## Finding a match for a given band gap in crystals that contain oxygen

This memo tracks a search over 11 crystals that contain oxygen. Target band gap: 4.0 eV, within 0.1 eV. Runs use PBE in CP2K, one crystal at a time.

The candidates and their formation energy, as found in earlier calculations, are as follows.

| candidate | structure | formation energy (eV/atom) |
|---|---|---|
| Bi4TeSO4 | P4/nmm | -0.871 |
| LaLuTa2O8 | P-1 | -3.253 |
| LuTaO4 | Pc | -3.247 |
| TiSiO4 | Pmc2_1 | -2.845 |
| SrTaNO2 | I4/mcm | -2.454 |
| Zn3Cd2SnO6 | P3m1 | -1.087 |
| SrMgNb2Pb2O9 | P-3m1 | -2.347 |
| NaInO | P4/mmm | -0.905 |
| CuWO3 | cubic perovskite | -1.324 |
| KHf2BiO6 | Fm-3m | -2.563 |
| Ca2NbBiO6 | I4/m | -2.304 |

In earlier results for crystals that contain oxygen, formation energy and band gap mostly move in opposite directions. A higher formation energy points to a smaller band gap. The next candidate is picked on that basis.

Run 1 is LuTaO4. The band gap comes out at 3.7 eV.

Below target. Next candidate: LaLuTa2O8, whose formation energy is lower at -3.253 eV/atom. Result: 4.0 eV.

This is the crystal that was looked for. The search ends after two runs.